Search for the thickness of a film with (010) faces that gives MgZnCdO3 (Cm) a target band gap

At which thickness of a film with (010) faces does the band gap of MgZnCdO3 (Cm) come to 2.844 eV, within 0.010 eV? Calculations with HSE06@PBE, run in GPAW 26.7.0, are used to answer this. A separate PBEsol relaxation preceded these calculations. Runs are restricted to the settings 5, 6.6, 8.3 and 10 Å.

A first run at 8.3 Å gives 2.907 eV. The result exceeds the target. To learn the direction, a second run is made at 10 Å. It gives 2.850 eV. The target of 2.844 eV is met within the tolerance. The search is complete after two runs.